The aim is to identify, among 15 point defects in crystals that contain tantalum, a crystal with a change in volume per atom of 2.00 % within 0.20 %, calculating the change in volume per atom of one candidate after another with PBE+D3(BJ) in VASP. Earlier calculations have already provided the distance to the site's neighbours of every candidate, summarised in the table that follows.

```
candidate    crystal structure                                            defect  mean distance to neighbours (Å)
ScTaTe2Se2                P3m1                                            25% Bi                           3.1115
Ta2PdS6                   C2/m                         P-doped, cell of 27 atoms                           2.5230
TaAsCl                   P-6m2                        Te-doped, cell of 24 atoms                           2.7733
Ta2Mo2Se7S                P3m1                                          4.76% As                           2.5390
TaSnSe2S2                 P3m1                                            25% Cl                           2.6207
TaTeS                    P-6m2                                             25% N                           2.0912
Ta2W2Te3Se5               P3m1                         P-doped, cell of 36 atoms                           2.4595
TaNbSeS3                  P3m1                        Bi-doped, cell of 24 atoms                           2.7028
TaInSe2S2                   Pm                        Sn-doped, cell of 24 atoms                           2.6483
TaReMo2S8                 Imm2                                          6.25% Sb                           2.7679
TaNbS4                P6_3/mmc                                          12.5% As                           2.6775
Ta2Se3S                   P3m1                         I-doped, cell of 24 atoms                           2.8348
TaMoSe3S                  P3m1                        As-doped, cell of 24 atoms                           2.5681
TaFeS4                   P-6m2                                          6.25% Br                           2.6567
TaMoS4                   P-6m2  6.25% Cl, −1% biaxial strain in the (0001) plane                           2.5291
```

Within point defects in crystals that contain tantalum, previous results suggest that a larger distance to the site's neighbours usually comes with a larger change in volume per atom, so the distance to the site's neighbours serves as a guide. The first candidate is TaMoS4 with 6.25% Cl, with a calculated change in volume per atom of 0.56 %. To bring the result up, a crystal with a larger distance to the site's neighbours is needed, and TaFeS4 with 6.25% Br, with a distance to the site's neighbours of 2.6567 Å, gives 2.03 %. This result lies within the tolerance, and the crystal is the one sought.